Task: find the strain along [1-100] under uniaxial stress that brings the band gap of GaIn3Se4 (P3m1) to 0.32 eV. The result may deviate by 0.01 eV. We compute with PBE+D3(BJ) in VASP. Only the following settings can be computed: -0.75, 0, +0.75 and +1.5 %.

The first run is at +0.75 %. It gives 0.27 eV. This is too low. One run does not show which way to go. A second run at -0.75 % gives 0.37 eV. A straight line through the last two runs reaches the target at about 0.00 %. The nearest available setting is 0 %. It gives 0.32 eV. That lies within the tolerance. The search took three runs.